## Selecting from crystals of space group Cm that contain carbon for a required formation energy

The question here is which of 11 crystals of space group Cm that contain carbon has a formation energy of 0.57 eV/atom, within 0.06 eV/atom. We calculate the formation energy for one candidate at a time, using PBE in SIESTA.

The table below gives the volume per atom for each candidate, taken from earlier calculations.

| candidate | volume per atom (Å³) |
|---|---|
| Na2LiC3N3O3 | 13.55 |
| Na3LiC2O6 | 11.95 |
| TaSi5SnC5 | 13.14 |
| Si4Ge2Sn3C3 | 18.99 |
| Si5GeSnC5 | 13.17 |
| SiGe2C | 17.09 |
| TiTa2Nb2C5 | 11.10 |
| Si11Sn3C2 | 20.24 |
| SiPb2C | 22.93 |
| SiSn2C | 20.61 |
| Si4Ge4SnC3 | 17.35 |

For crystals of space group Cm that contain carbon, earlier calculations show that the formation energy is mostly higher where the volume per atom is larger. We made use of this trend when choosing candidates.

1. Our first candidate, TiTa2Nb2C5, gives a formation energy of −0.73 eV/atom.
2. The result is below the target. We therefore pick Si4Ge4SnC3, whose volume per atom is larger at 17.35 Å³, and obtain 0.43 eV/atom.
3. A straight-line estimate through the latest two results gives a volume per atom of about 18.10 Å³. Of the candidates not yet calculated, Si4Ge2Sn3C3 lies nearest, at 18.99 Å³, and yields 0.49 eV/atom.
4. A linear estimate from the last two results gives a volume per atom of about 21.18 Å³. The closest remaining candidate is SiSn2C, at 20.61 Å³. It gives 0.40 eV/atom.
5. With SiSn2C the value went the wrong way, contrary to the rule of thumb. This shows that the volume per atom alone does not decide the result, and the search goes on. Since the value is too low, the next choice is SiPb2C, with a larger volume per atom of 22.93 Å³. Its result is 0.53 eV/atom.

That matches the target of 0.57 eV/atom, and the search stops after five runs.